**The share of In replaced by Ga required for a chosen density in In4SbP3 (P-43m)**

Question: at which share of In replaced by Ga does the density of In4SbP3 (P-43m) reach 5.16 g/cm³, within 0.02 g/cm³? We answer it with calculations using LDA in the unnamed code. The available settings are 0, 25, 50, 75 and 100 %. There are no runs at any other setting.

The first run is at 100 % and gives 4.78 g/cm³. We started at one end of the settings and landed too low. So the search continues on the only side left, with 75 %, giving 4.92 g/cm³. Draw a straight line through the last two points: it hits the target near 32 %. We take 25 %, the closest setting, and get 5.15 g/cm³. This lies within the tolerance of the target, and the search is done.